Screening crystals that contain lead for a target maximum zone-centre phonon frequency without LO shift

Which of 9 crystals that contain lead has a maximum zone-centre phonon frequency without LO shift of 636.7 cm⁻¹, within 20.0 cm⁻¹? We calculate the maximum zone-centre phonon frequency without LO shift one candidate at a time with PET-OMat-S in UPET.

Below, each candidate is given with its volume per atom from prior calculations.

\begin{tabular}{lrr}
\hline
candidate & structure & volume per atom (Å³) \\
\hline
HgPb3S4 & R-3m & 25.6 \\
ZnCd3PbTe4Se & C222 & 35.8 \\
Zn2PbN2 & P2/m & 15.5 \\
Pb6TeSe2S3 & P2/m & 29.5 \\
Si3SnPbC3 & Cm & 16.1 \\
Sr4Pb3 & I-43d & 38.4 \\
MgPbS2 & P3m1 & 28.9 \\
Ti2SnPbO6 & P4/mmm & 12.4 \\
Mg2Pb4SeS5 & P3m1 & 31.8 \\
\hline
\end{tabular}

Guided by earlier results for crystals that contain lead, in which the maximum zone-centre phonon frequency without LO shift is mostly lower where the volume per atom is larger, the search proceeds accordingly. We start with Ti2SnPbO6, which gives 674.0 cm⁻¹. This is too high, so a crystal with a larger volume per atom follows: Zn2PbN2, with 15.5 Å³. It gives 630.7 cm⁻¹. With the target of 636.7 cm⁻¹ met, this crystal is the one sought, found after two runs.